A target elastic constant C13 among crystals of space group P3m1

Among 9 crystals of space group P3m1, one with an elastic constant C13 within 2 GPa of 97 GPa is sought. Calculations with PBEsol in ABINIT are run for one candidate at a time. The table below lists the formation energy of each candidate, taken from earlier calculations.

| candidate | formation energy (eV/atom) |
|---|---|
| YScInN3 | -1.2479 |
| Al3As2P | -0.4773 |
| Ga6SbP5 | -0.3029 |
| Zn2CdTeS2 | -0.5645 |
| B2PN | -0.3422 |
| Al6SbP5 | -0.4508 |
| Al3P2N | -0.5907 |
| YGaN2 | -0.9414 |
| ScAlGaN3 | -1.1822 |

Guided by earlier results for crystals of space group P3m1, the search assumes that a higher formation energy mostly means a lower elastic constant C13.

The first candidate is Al3P2N, and its elastic constant C13 comes out as 59 GPa. With the result too low, ScAlGaN3 follows, having a lower formation energy of -1.1822 eV/atom. It gives 91 GPa. That is too low, so a crystal with a lower formation energy comes next: YScInN3, with -1.2479 eV/atom. It gives 97 GPa. With this result, the search has found its crystal.